### Volume per atom across crystals of space group Pm: a screening study

This search covers 12 crystals of space group Pm, and the aim is a volume per atom of 14.188 Å³ within 0.400 Å³. Candidates are calculated one by one with PBEsol in VASP 6.6.1.

For every candidate, the known mean atomic mass is given in the following table.

| candidate | mean atomic mass (u) |
|---|---|
| HfSi2GeSn2N8 | 47 |
| Si5PbN8 | 33 |
| Co4Si3Ge | 49 |
| Al3Ga2In3N8 | 42 |
| Zr3Ta5Si8 | 88 |
| ZrNb2PdSi4 | 62 |
| Hf2TiWO8 | 60 |
| Ti2TaNi2Si3 | 60 |
| CoPd3Si3Ge | 67 |
| ZnCd2HgSe3S | 95 |
| Ga4AsP3 | 56 |
| ZrNi2PdSi4 | 53 |

Among crystals of space group Pm, a higher mean atomic mass has mostly gone with a larger volume per atom in earlier results. The choice of candidates follows this trend.

The first candidate is Hf2TiWO8, with a volume per atom of 11.621 Å³. With the result too low, CoPd3Si3Ge is chosen for its higher mean atomic mass of 67 u. It yields 14.043 Å³. This crystal is the one the search was looking for, found after two runs.